For SnSe (rock salt), the share of Sn replaced by Bi is sought at which the distance to the site's neighbours equals 3.0300 Å within 0.0008 Å. The search uses PET-OMat-S as implemented in UPET 0.3.1. The set of permitted settings is limited to 0, 6.25, 12.5 and 25 %, and any run must use one of these.

At 0 %, the starting point, the result is 3.0283 Å. Next is 12.5 %, which gives 3.0435 Å. It was chosen because the first run, at an extreme of the range, gave a value below the target, so only one side of the range was left to search. The runs at 0 % and 12.5 % now bracket the target. A run at the intermediate setting 6.25 % gives 3.0304 Å. This falls within tolerance, so the search is complete after three runs. If the runs are interpolated, 3.0300 Å itself would be reached at about 5.06 %.